### Tuning the density of Y2Sc2AlInN6 (P2/m) through the biaxial strain in the (001) plane

At which biaxial strain in the (001) plane does the density of Y2Sc2AlInN6 (P2/m) come to 5.67 g/cm³, within 0.02 g/cm³? This is answered with calculations using r2SCAN in VASP. The choice is limited to -4.5, -3, -1.5 and 0 %, because runs were possible only at these settings.

The first run, at 0 %, gives 5.54 g/cm³.

Up to this point the value was too low. It is known that stretching a crystal usually lowers its density, so the search moved to −1.5 % and obtained 5.67 g/cm³.

The run at −1.5 % gives 5.67 g/cm³, which meets the target of 5.67 g/cm³. In total, two runs were needed.